From 11 point defects in crystals that contain lanthanum, a crystal with a substitution energy of 2.721 eV, within 0.200 eV, was sought. Each candidate was calculated individually with HSE06 in the unnamed code. Previously calculated values of the change in volume per atom for the candidates are summarised below.

| candidate | crystal structure | defect | change in volume (%) |
|---|---|---|---|
| La2GaIn | P4/mmm | Zn-doped, cell of 32 atoms | 0.149 |
| La3GaO | Pm-3m | S-doped, cell of 35 atoms | 3.727 |
| La2MgZn3Al4 | P-4m2 | Ga-doped, cell of 30 atoms | −0.053 |
| LaNiAuSn2 | Cmme | As-doped, cell of 30 atoms | −1.164 |
| LiLa2FeO6 | R-3 | Ir-doped, cell of 40 atoms | 2.131 |
| La2CuO4 | I4/mmm | Cl-doped, cell of 35 atoms | 2.850 |
| La4InTe3 | I4/mmm | Ga-doped, cell of 32 atoms | −0.724 |
| Ba2LaTaO6 | R-3 | N-doped, cell of 30 atoms | 0.626 |
| La2Zn2SbAsO2 | P4mm | Cd-doped, cell of 32 atoms | 1.065 |
| Ba2LaNbO6 | C2/m | P-doped, cell of 40 atoms | 3.415 |
| LaAlO3 | R-3c | Ti-doped, cell of 40 atoms | 2.018 |

The choice was guided by earlier results for point defects in crystals that contain lanthanum, in which a larger change in volume per atom mostly went with a higher substitution energy.

For Zn-doped La2GaIn, the first crystal calculated, the result was 0.462 eV. The next candidate, Ir-doped LiLa2FeO6, was chosen for its larger change in volume per atom of 2.131 %, because the previous value was too low. It gave 1.550 eV. The result was too low, so a crystal with a larger change in volume per atom was chosen next: Cl-doped La2CuO4, with a change in volume per atom of 2.850 %. It gave 1.318 eV. Contrary to the expected trend, Cl-doped La2CuO4 gave a value further from the target, which showed that the change in volume per atom was not the sole factor. The search was continued. Since the value fell short of the target, the next candidate had a larger change in volume per atom. This was S-doped La3GaO (3.727 %), which gave 2.810 eV. This matched the target of 2.721 eV within the tolerance, so this crystal was the one being looked for.